Among 8 films that contain sulfur, we look for a crystal whose ionisation energy equals 5.96 eV within 0.04 eV. Each candidate is calculated in turn with LDA in PySCF 2.15.1. The calculations start from structures relaxed with PBE.

We collect the band gap of the candidates, taken from earlier calculations, in the following table.

```json
[
  {"candidate": "Pb2TeS(11-20)", "crystal structure": "R-3m", "film": "8.9 Å", "band gap (eV)": 1.104},
  {"candidate": "Ge2SnTe2S(010)", "crystal structure": "Cm", "film": "6.3 Å", "band gap (eV)": 0.585},
  {"candidate": "Pb4SeS3(10-10)", "crystal structure": "R-3m", "film": "6.2 Å", "band gap (eV)": 0.376},
  {"candidate": "SnPb2Se2S(11-20)", "crystal structure": "P3m1", "film": "6.5 Å", "band gap (eV)": 0.477},
  {"candidate": "Sn2SeS(100)", "crystal structure": "Pmn2_1", "film": "8.2 Å", "band gap (eV)": 0.849},
  {"candidate": "Al2SeS(100)", "crystal structure": "Pmn2_1", "film": "7.5 Å", "band gap (eV)": 1.434},
  {"candidate": "SnSeS(110)", "crystal structure": "Imma", "film": "8.1 Å", "band gap (eV)": 0.505},
  {"candidate": "SnPbSeS(11-20)", "crystal structure": "R3m", "film": "4.3 Å", "band gap (eV)": 1.242}
]
```

The choice follows a trend from earlier results for films that contain sulfur: those with a larger band gap mostly show a higher ionisation energy.

For Pb2TeS(11-20), the first candidate, we obtain an ionisation energy of 5.02 eV. This is too low, so we turn to a crystal with a larger band gap: Al2SeS(100), with 1.434 eV, gives 5.93 eV. Al2SeS(100) meets the target with 5.93 eV, after two runs.